Finding a crystal with a given minimum direct gap among crystals that contain magnesium

The aim was to find, among 14 crystals that contain magnesium, a crystal with a minimum direct gap of 2.8 eV within 0.2 eV. Calculations used GLLB-SC in GPAW 26.7.0, one candidate after another. Structural relaxation had been done with PBEsol before these calculations. Below, the candidates are listed with their known mean atomic mass.

| candidate | structure | mean atomic mass (u) |
|---|---|---|
| MgCd2SeS2 | I-4m2 | 65 |
| MgZn2SeS2 | Imm2 | 50 |
| MgV2O6 | C2/m | 25 |
| Mg2PBr | P-6m2 | 40 |
| Mg4TeSe3 | P3m1 | 58 |
| Mg2Pt3O8 | R-3m | 59 |
| MgZn2S3 | I-4m2 | 42 |
| MgSnB2O6 | R-3 | 26 |
| MgH2 | Pnma | 9 |
| Mg3As2 | Pn-3m | 45 |
| MgZnTe2 | R3m | 86 |
| Mg2GeSnN4 | Pc | 37 |
| MgCdSe2 | R-3m | 74 |
| Mg5Cd3S8 | P222 | 45 |

For crystals that contain magnesium, earlier results show that the minimum direct gap is mostly smaller where the mean atomic mass is higher. The search made use of this. The first calculation, for MgV2O6, gives 4.3 eV. To lower the result, we chose Mg3As2, whose mean atomic mass is higher (45 u). This gives 2.1 eV. A linear estimate places the target near a mean atomic mass of 39 u. The closest remaining candidate is Mg2PBr, with 40 u, which gives 2.9 eV. This crystal meets the target of 2.8 eV, and the search ends.